Finding the pressure that gives TiNbAlRu (F-43m) a chosen density of states near the Fermi level

Using VASP 6.6.1 with revTPSS, we search for the pressure at which TiNbAlRu (F-43m) reaches a density of states near the Fermi level of 1.170 states/eV per atom, within 0.007 states/eV per atom. Before these calculations, the structures had been relaxed with another method, PBE. Calculations are available only at the following settings: 0, 2.5, 5, 7.5 and 10 GPa.

Our starting point is 0 GPa, which gives 1.300 states/eV per atom. Since the first run already sat at one end of the range of settings and its value was too high, the remaining candidates all lie on one side of it. Of these, 2.5 GPa comes next, and it gives 1.263 states/eV per atom. Since the last step helped but did not go far enough, the next run is at 5 GPa. It gives 1.226 states/eV per atom. The direction was right, but the step was too small. A run further on, at 7.5 GPa, gives 1.191 states/eV per atom. If we draw a straight line through the last two results, it meets the target near 9.0 GPa. We run at 10 GPa, the closest setting available, and obtain 1.158 states/eV per atom. Neither 7.5 GPa nor 10 GPa reaches 1.170 states/eV per atom within the tolerance, although the target lies between their results and no setting lies between them. We therefore report 10 GPa, with 1.158 states/eV per atom, as the closest. Linear interpolation suggests the target would be met at about 9.1 GPa.

The runs described above are set out in the next table, in the same order in which they were carried out.

```
pressure (GPa),DOS within 0.2 eV of the Fermi level (states/eV per atom)
0,1.300
2.5,1.263
5,1.226
7.5,1.191
10,1.158
```